# MgSnSeS (P-6m2): pressure required for a given mean nearest-neighbour distance

For MgSnSeS (P-6m2), the mean nearest-neighbour distance is to be brought to 2.529 Å, within 0.004 Å, by choice of pressure. Each run is a calculation with rev-vdW-DF2 in VASP. The calculations are restricted to the settings 0, 1.5, 3, 4.5 and 6 GPa.

At 0 GPa, the first run yields 2.562 Å.

The current result is too high. It is known that pressure usually brings the atoms closer together. The search therefore moves to 1.5 GPa, which yields 2.544 Å.

The linear estimate from the last two runs is about 2.8 GPa. The next run is at the nearest setting, 3 GPa, and gives 2.527 Å.

The tolerance is met, so no further run is needed.